Question: at which biaxial strain in the (001) plane does the strain normal to the plane of La2Mn3Ir3Ge4 (P2/m) reach 1.16 %, within 0.10 %? I answer it with MACE-MPA-0 calculations in MACE 0.3.16. I can only run the calculations at -1.5, -0.75, +0.75 and +1.5 %.

The first setting I try is +0.75 %. Result: -0.54 %.

The value so far is too low. Since a crystal that is stretched in a plane usually gets thinner across it, I moved to -1.5 %, which gives 1.16 %.

That is within the tolerance, so I stop here after two runs.